## Choosing the share of Te replaced by Se for a target formation energy in MgGa2Te4 (I-4)

This section looks for the share of Te replaced by Se that brings the formation energy of MgGa2Te4 (I-4) to −0.6467 eV/atom within 0.0200 eV/atom. Each run is an r2SCAN calculation in the unnamed code. The settings we are able to run are 0, 25, 50, 75 and 100 %, and no others.

The first run, at 0 %, gives −0.5990 eV/atom. The first run, at the outermost setting, gave a value that is too high. With that, the search can only move in one direction. Next comes 25 %, with a result of −0.6746 eV/atom. The search ends without a match. The results for 0 % and 25 %, which sit next to each other, bracket the target of −0.6467 eV/atom, yet both miss it by more than the tolerance. 25 % is closer, at −0.6746 eV/atom, and a linear estimate puts the target at about 16 %.